The task is to set the share of Mo replaced by W so that the Young's modulus of CoIrMo6 (Pm-3) is 267.3 GPa, give or take 1.0 GPa. We use PET-OMat-S calculations in UPET 0.3.1. The runs are limited to 33.3, 50, 83.3 and 100 %.

The first run is at 83.3 %. It gives 291.6 GPa. The value is too high. With only one run, we do not know which direction helps. We try 50 % next and get 267.4 GPa. So the target of 267.3 GPa is met within the tolerance. It took two runs.